Among 11 crystals of three elements, a crystal with an effective hole mass of 0.247 mₑ, within 0.050 mₑ, is sought. Each effective hole mass comes from a PBEsol calculation in VASP, done one candidate after another. Earlier calculations give the minimum direct gap for each candidate, as listed below.

```
candidate,structure,minimum direct gap (eV)
KLuTe2,I4/mcm,1.504
SiSn3C4,P-43m,1.712
Li6I3N,P-3m1,2.208
KMnSb,P4/nmm,0.666
CsTlF2,P4/mmm,3.308
K3SbCl6,Fm-3m,3.262
Ga7As3P4,R3m,0.928
ScInO3,P6_3/mmc,2.304
Mg4Te3Se,P3m1,1.933
MgPbS2,R3m,1.674
Cd8Te7Se,Pmm2,0.520
```

For crystals of three elements, earlier results indicate that the effective hole mass is mostly larger where the minimum direct gap is larger, which informs the choice of candidate. MgPbS2 is the first candidate. Its effective hole mass is 0.726 mₑ. KMnSb follows, as its minimum direct gap of 0.666 eV is smaller and the last result was too high. The result is 0.662 mₑ. Since the result is too high, Cd8Te7Se is chosen for its smaller minimum direct gap (0.520 eV). It gives 0.132 mₑ. Across three runs, the search did not find the wanted crystal. Going by the results and the guiding rule, its minimum direct gap ought to be between 0.520 eV and 0.666 eV. None of the untried candidates is in that range. The closest result came from Cd8Te7Se, at 0.132 mₑ.